Screening crystals that contain germanium for a target band gap

Which of 9 crystals that contain germanium reaches a band gap of 1.23 eV, within 0.20 eV? HSE06 calculations in VASP test one candidate at a time. Relaxation of the structures was done earlier with r2SCAN, not with the method used here.

Below, the mean atomic mass of each candidate, known in advance.

| candidate | mean atomic mass (u) |
|---|---|
| Ge2Bi2Te4S (Cm) | 122.9 |
| CuAgHgGeTe4 (Ama2) | 119.4 |
| NiIrGe2 (Pmc2_1) | 99.0 |
| Be2GeSnSb4 (I-4) | 87.1 |
| SiGeO4 (P-6m2) | 27.5 |
| HfGeO4 (I4_1/a) | 52.5 |
| Zr2Zn4SiGeN8 (P1) | 41.0 |
| SiGe9 (I-4m2) | 68.2 |
| TiSi2GeO8 (Immm) | 25.4 |

Among crystals that contain germanium, those whose mean atomic mass is higher have mostly shown a smaller band gap in earlier results. The search uses this as a guide.

The first candidate, Be2GeSnSb4, gives 0.56 eV. The result is too low. Next comes SiGe9, whose mean atomic mass is lower (68.2 u). It gives 0.91 eV. Linear estimate: a mean atomic mass of about 50.9 u. Nearest remaining candidate HfGeO4 (52.5 u), result 6.18 eV. Search closed without a match. The results so far and the search rule place the wanted crystal at a mean atomic mass between 52.5 u and 68.2 u, but none of the untried candidates falls in that range. The closest result was that of SiGe9, at 0.91 eV.